### Tuning the lattice parameter a of InBr (Cmcm) through the pressure

For InBr (Cmcm), we look for the pressure that brings the lattice parameter a to 4.43 Å, allowing a tolerance of 0.02 Å. Each run is an r2SCAN calculation in VASP. The settings open to us are limited to 0, 1.5, 3 and 4.5 GPa, so only these can be considered.

We begin at 0 GPa, which gives 4.58 Å. We know that pressure usually shortens the lattice parameters. With the current value too high, this points to 1.5 GPa as the next setting, and the run there gives 4.48 Å. The last step went the right way but not far enough, so we go further, to 3 GPa. This gives 4.40 Å. Between 1.5 GPa and 3 GPa there is no further setting to try, and the target of 4.43 Å sits between their results without either one being close enough. We therefore report 3 GPa, whose result of 4.40 Å is the closer one. If the value changed linearly between the two, the target would be reached at about 2.4 GPa.

The table below lists all the runs described above, in the order in which they were carried out.

```
pressure (GPa)  a (Å)
0                4.58
1.5              4.48
3                4.40
```